For PbS (rock salt), the question is which share of S replaced by Te brings the density to 7.842 g/cm³ within 0.030 g/cm³. Calculations with PBE in VASP were used to find out. Only a fixed set of settings was available for the calculations, namely 0, 25, 50, 75 and 100 %, so the answer has to be one of these.

The first run, at 25 %, gives 7.411 g/cm³. The result is too low, and a second point is needed to know which way to go. At 0 % the value is 7.334 g/cm³. This moved away from the target, so I went in the opposite direction to 50 %, which gives 7.528 g/cm³.

The last step went the right way but not far enough, so the next run was further on, at 75 %. It gives 7.676 g/cm³. The value moved towards the target without reaching it, so 100 % was tried next and gives 7.844 g/cm³. The result is within the tolerance of the target, so the search finished after five runs. Interpolation between the runs places exactly 7.842 g/cm³ at about 99.7 %.